Among 10 crystals of space group P3m1 that contain sulfur, we look for one with a band gap of 2.5 eV, to within 0.1 eV. Each candidate is calculated in turn with LDA, using GPAW. The structures used here were not relaxed with the same method. They had been relaxed earlier with r2SCAN. Each candidate's mean atomic mass is known in advance. Here they are.

| candidate | mean atomic mass (u) |
|---|---|
| Zn2BeS3 | 39.3 |
| Zn3Hg3Te5S | 122.3 |
| MgZnSeS | 50.2 |
| Zn6Te3Se2S | 80.4 |
| Zn5HgSe2S4 | 67.8 |
| Mg3ZnSe2S2 | 45.0 |
| Zn5Hg3SeS7 | 77.0 |
| ZnPb3Se2S2 | 113.6 |
| ZnPbSeS | 95.9 |
| Hg6TeSeS4 | 128.2 |

Earlier results for crystals of space group P3m1 that contain sulfur show that those with a higher mean atomic mass mostly have a smaller band gap, and this guides the choice.

1. For MgZnSeS, the first candidate, the band gap is 1.6 eV.
2. The result falls short of the target. Next comes Zn2BeS3, with a lower mean atomic mass of 39.3 u, and it gives 2.6 eV.

The search is complete after two runs, since this crystal meets the requirement.